Calculations with PBE in VASP 6.6.1 were made, one candidate at a time, to find which of 8 crystals of space group I-4 had a Young's modulus of 42.7 GPa within 3.0 GPa.

Values of the mean nearest-neighbour distance from earlier calculations are given below for all candidates.

| candidate | mean nearest-neighbour distance (Å) |
|---|---|
| Ga2CdSe4 | 2.4893 |
| LiPbBO4 | 1.6464 |
| Si9Pb | 2.3968 |
| Si9Sn | 2.3905 |
| Al2CuAgS4 | 2.3194 |
| AlGaAg2Te4 | 2.7001 |
| Mg4NbAlO8 | 1.8631 |
| Li2CdSiTe4 | 2.6475 |

The choice was guided by earlier results for crystals of space group I-4, in which a larger mean nearest-neighbour distance mostly went with a lower Young's modulus.

The calculation for Si9Pb, taken first, gave 131.5 GPa. The value was above the target. A larger mean nearest-neighbour distance was needed, and AlGaAg2Te4, at 2.7001 Å, gave 44.2 GPa. That result was within the tolerance, and the search among the crystals ended with this one.